**Which of the crystals that contain carbon has the wanted minimum direct gap**

Task: among 10 crystals that contain carbon, identify one whose minimum direct gap is 0.911 eV to within 0.200 eV. The minimum direct gap is obtained with PBE calculations in GPAW, one crystal at a time. The crystal structures had previously been relaxed with LDA.

Known values of mean atomic mass for the candidates:

\begin{tabular}{lr}
\hline
candidate & mean atomic mass (u) \\
\hline
Si7SnC8 (P3m1) & 25.7 \\
Fe3RuC4 (R3) & 39.6 \\
CO2 (P4\_12\_12) & 14.7 \\
Si2CO6 (C2) & 18.2 \\
HfSi7C8 (P3m1) & 29.4 \\
GeC (R-3m) & 42.3 \\
SnC (P3m1) & 65.4 \\
HfC (P3m1) & 95.3 \\
SiC (P3m1) & 20.0 \\
Si5SnC6 (P3m1) & 27.6 \\
\hline
\end{tabular}

Earlier results suggest that, for crystals that contain carbon, a higher mean atomic mass usually comes with a smaller minimum direct gap, so we choose accordingly.

The calculation for Si2CO6, taken first, gives 6.700 eV. The result is too high, so a crystal with a higher mean atomic mass comes next: HfC, with a mean atomic mass of 95.3 u. It gives 0.714 eV. We have found the crystal matching 0.911 eV, after two runs.